The task is to find, among 11 crystals that contain aluminium, one with a band gap of 0.9 eV, within 0.2 eV. Candidates are calculated one after another with LAK in VASP. The structures were not relaxed with the method used for these calculations. They come from an earlier relaxation with PBEsol.

For all candidates, the mean atomic mass is known in advance:

```
candidate           mean atomic mass (u)
Y2AlGa2N5 (Cm)                      41.4
AlBN2 (P3m1)                        16.5
AlGa4Sb5 (I-4)                      91.5
Y2AlGa2N5 (R-3m)                    41.4
YSc2AlN4 (C2)                       32.7
Ti2Al3NiRu4 (P4mm)                  64.0
TaNbAl2O8 (Cm)                      38.0
MgAl2O4 (spinel)                    20.3
Al4Pt3 (C2/m)                       99.0
AlB3N4 (Pm)                         14.4
AlGa3Bi2SbP (Cm)                   100.9
```

Earlier results for crystals that contain aluminium show that those with a higher mean atomic mass mostly have a smaller band gap, and we use this to guide the choice. The first candidate is Al4Pt3, and its band gap comes out as 0.0 eV. Since the result is below the target, the next candidate should have a lower mean atomic mass. We choose AlGa4Sb5 (91.5 u), which gives 1.0 eV. This crystal therefore meets the target of 0.9 eV, and the search is complete.